# Which of the crystals that contain gallium has the wanted minimum direct gap

To find which of 8 crystals that contain gallium comes within 0.07 eV of a minimum direct gap of 0.86 eV, I ran r2SCAN in VASP 6.6.1 for one candidate at a time. The structures used here were relaxed beforehand with PBEsol. Below is the mean atomic mass of each candidate, which is already known.

| candidate | structure | mean atomic mass (u) |
|---|---|---|
| AlGa3Sb4 | R3m | 90 |
| GaAl3As4 | P-43m | 56 |
| GaCuSe2 | I-42d | 73 |
| ScGa2InN4 | R-3m | 44 |
| Ga3In2As5 | R3m | 81 |
| Sc2GaInN4 | P2/m | 41 |
| MgGaInO4 | R3m | 39 |
| GaInCu2O4 | P2/m | 47 |

In earlier results for crystals that contain gallium, the minimum direct gap was mostly smaller where the mean atomic mass was higher. I took this as the guide for the search. Sc2GaInN4 comes first. The calculation gives 2.31 eV. Too high. I moved to a higher mean atomic mass with GaCuSe2 (73 u), which gives 0.52 eV. That is too low, so the next candidate has a lower mean atomic mass: GaAl3As4, at 56 u. It gives 1.70 eV. After three runs, I have stopped the search with nothing found. The results and the search rule put the mean atomic mass of the wanted crystal between 56 u and 73 u, with 0.86 eV as the aim, but no candidate left untried lies in that interval. The closest was GaCuSe2, with 0.52 eV.